Biaxial strain in the (111) plane as a control on the density of AlRu (CsCl type)

The question here concerns AlRu (CsCl type): for what biaxial strain in the (111) plane is its density equal to 8.016 g/cm³, within 0.020 g/cm³? I address it with PBEsol, as implemented in CP2K. The available data are limited to the settings -1.5, -0.75, 0, +0.75 and +1.5 %.

I started the search at -1.5 %, where the value comes out as 8.132 g/cm³. The search has so far produced a value that is too high. As stretching a crystal usually lowers its density, the setting to try next is 0 %. Its result is 7.971 g/cm³. On a linear estimate from the last two runs, the target lies at about -0.42 %. The next run was therefore at -0.75 %, which is as close as the settings allow, and it gives 8.052 g/cm³. Between -0.75 % and 0 %, which are adjacent among the available settings, the result passes through 8.016 g/cm³, but neither setting gives a value within the tolerance. I therefore report -0.75 % as the closest, with 8.052 g/cm³. Linear interpolation places the target at about -0.42 %.